At which biaxial strain in the (0001) plane does the volume per atom of Al5As4P (R3m) come to 23.12 Å³, within 0.07 Å³? This was determined from PBE calculations in VASP. Only the settings 0, +1, +2 and +3 % are accessible in the present set of runs.

A first calculation at 0 % results in 22.98 Å³. At this stage the result was too low. It is known that stretching a crystal usually gives it more volume, so +1 % was chosen next, giving 23.33 Å³. Between the adjacent settings 0 % and +1 % the result passes through the target of 23.12 Å³, yet neither falls within the tolerance. 0 % gives the nearest value, 22.98 Å³. Interpolating linearly, the target would be met at about +0.4 %.